This section determines the pressure for which MgO (wurtzite) has a lattice parameter c of 4.17 Å, with a tolerance of 0.01 Å. The calculations were done with GPAW at the PW91 level. Permitted settings for the runs: 0, 1.5, 3, 4.5 and 6 GPa.

A first calculation at 0 GPa yields 5.11 Å. The current result is too high. Since pressure usually shortens the lattice parameters, the next run uses 3 GPa, on the side this indicates. It gives 4.20 Å. The change was in the right direction but too small. A run further on, at 4.5 GPa, yields 4.19 Å. The linear estimate is 7.5 GPa. The next run is therefore at 6 GPa, and it gives 4.17 Å. The deviation from the target is within the tolerance, which ends the search.